Search over biaxial strain in the (0001) plane for a wanted volume per atom of ReSnSe3S (P3m1)

Calculations with PBE+D3(BJ) in VASP 6.6.1 were used to find the biaxial strain in the (0001) plane at which ReSnSe3S (P3m1) has a volume per atom of 21.06 Å³, within 0.03 Å³. Only -3, -2, -1 and 0 % are available as settings for these runs.

The first run, at 0 %, gave 21.58 Å³. It is known that stretching a crystal usually gives it more volume. With the current value too high, the search was therefore moved to -2 %, where 21.15 Å³ was found. This moved toward the target but not far enough, and the next run was made further on, at -3 %. It gave 21.05 Å³. This agrees with the target of 21.06 Å³ within the tolerance. In total, three runs were made.